### Searching crystals of space group Im-3 that contain tin for a target maximum atomic spin moment

The task is to find, among 10 crystals of space group Im-3 that contain tin, a crystal whose maximum atomic spin moment is 7.07 μB within 0.20 μB. Each candidate is calculated in turn with PBE+U, using VASP. Before the search, the volume per atom of each candidate is known from previous calculations, as listed below.

| candidate | volume per atom (Å³) |
|---|---|
| BaMn3Sn4O12 | 12.7 |
| Gd12Fe6Sn | 25.5 |
| SrNi3Sn4O12 | 12.0 |
| SrCo3Sn4O12 | 12.1 |
| MgCo3Sn4O12 | 11.8 |
| Mn3Ni4SnO12 | 10.0 |
| CdNi3Sn4O12 | 11.8 |
| Eu12Co6Sn | 30.1 |
| CaCo3Sn4O12 | 11.9 |
| Gd12Co6Sn | 25.0 |

The choice of candidate rests on a trend from earlier results for crystals of space group Im-3 that contain tin. Those with a larger volume per atom mostly show a larger maximum atomic spin moment.

We start with BaMn3Sn4O12 and obtain 4.63 μB.

Below the target: the next choice is Gd12Co6Sn, with a larger volume per atom of 25.0 Å³, giving 7.00 μB.

This is the crystal sought. It was found after two runs.